Calculations with PBE in VASP are made one candidate at a time to find which of 10 crystals of three elements has a mean nearest-neighbour distance of 2.56 Å, within 0.02 Å. Known values of mean atomic mass for all candidates are given below.

```
candidate  structure  mean atomic mass (u)
Ca2Pb3Sb3      P-4m2                 133.4
BaRh2P2       I4/mmm                  81.0
VMnP2          P-3m1                  42.0
Ta2NbC3         C2/m                  81.8
GaFe2Co3      P4/mmm                  59.7
YNbO4         I4_1md                  41.0
TiAl3Co4       Im-3m                  45.6
MgSiN2          P3m1                  20.1
HfCrN2         P-6m2                  64.6
CuAgO4          Imma                  39.2
```

Among crystals of three elements, those with a higher mean atomic mass have mostly had a larger mean nearest-neighbour distance in earlier results, and the search uses this as a guide.

Candidate 1 is VMnP2, and the result is 2.34 Å.

With the result too low, the search turns to a higher mean atomic mass. GaFe2Co3, with 59.7 u, gives 2.46 Å.

A linear estimate based on the last two results points to a mean atomic mass of about 74.5 u, and BaRh2P2, the nearest remaining candidate at 81.0 u, yields 2.57 Å.

The search ends here, since this crystal meets the target within the tolerance.